## Finding the biaxial strain in the (0001) plane that gives RbBrO3 (R3m) the wanted volume per atom

I need the biaxial strain in the (0001) plane at which RbBrO3 (R3m) has a volume per atom of 17.86 Å³, with a tolerance of 0.02 Å³. To find it I ran WC calculations in GPAW at several settings. For this check, calculations are possible at -1, -0.5, 0, +0.5 and +1 % only, and I cannot add intermediate settings.

A first calculation at 0 % yields 17.95 Å³. The value so far is too high. Since stretching a crystal usually gives it more volume, I moved to -1 %, which gave 17.78 Å³. The straight line through the last two results meets the target at about -0.53 %. At -0.5 %, the closest setting, the result is 17.85 Å³. This is close enough to the target of 17.86 Å³, and the search ends after three runs.